Choice of biaxial strain in the (001) plane for a required mean nearest-neighbour distance in Ba2SrTi3O9 (P4mm)

The mean nearest-neighbour distance of Ba2SrTi3O9 (P4mm) depends on the biaxial strain in the (001) plane. Target: 2.109 Å, tolerance 0.002 Å. Each run is a PBEsol calculation in VASP. We can run at 0, +0.8, +1.6 and +2.4 % and at no other setting.

At +0.8 %, the first calculation gives 2.096 Å. It is known that stretching a crystal usually moves its atoms apart. The value is too low, so +2.4 % is the next setting. It gives 2.121 Å.

The last two points, joined by a straight line, hit the target near +1.63 %. Next run: +1.6 %. Result: 2.108 Å. This is within the tolerance. The search ends after three runs.